## Matching a wanted minimum optical phonon frequency across crystals that contain phosphorus

Which of 11 crystals that contain phosphorus has a minimum optical phonon frequency of 38.7 cm⁻¹, within 4.0 cm⁻¹? We calculate the minimum optical phonon frequency for one candidate at a time, with PET-MAD-S 1.6 in UPET. Earlier work gives us the bulk modulus for all candidates. The table collects them.

| candidate | bulk modulus (GPa) |
|---|---|
| Al3SbPN (P3m1) | 79.7 |
| CdPbP2 (R3m) | 53.7 |
| GaIn2Sb2P (Cm) | 50.7 |
| Cs4PCl (P-6m2) | 13.2 |
| Zn2GaPN4 (I-4) | 188.9 |
| TaWMoP3 (Cm) | 202.1 |
| HgSnPN (P3m1) | 70.8 |
| Al3As2P (Imm2) | 71.2 |
| Al4GaP5 (I-4) | 79.8 |
| GaInP2 (P3m1) | 71.0 |
| Al5SbAs3P3 (Cm) | 64.4 |

We draw on earlier results for crystals that contain phosphorus. In these, a higher bulk modulus mostly means a higher minimum optical phonon frequency. That steers the choice. The first candidate is Zn2GaPN4. Its minimum optical phonon frequency comes out as 176.4 cm⁻¹. This is too high. So we pick a crystal with a lower bulk modulus: Cs4PCl, with 13.2 GPa. It gives 30.2 cm⁻¹. We need a higher value, so we move to a higher bulk modulus. CdPbP2 has 53.7 GPa and gives 40.9 cm⁻¹. CdPbP2 gives 40.9 cm⁻¹, which meets the target of 38.7 cm⁻¹. We stop after three runs.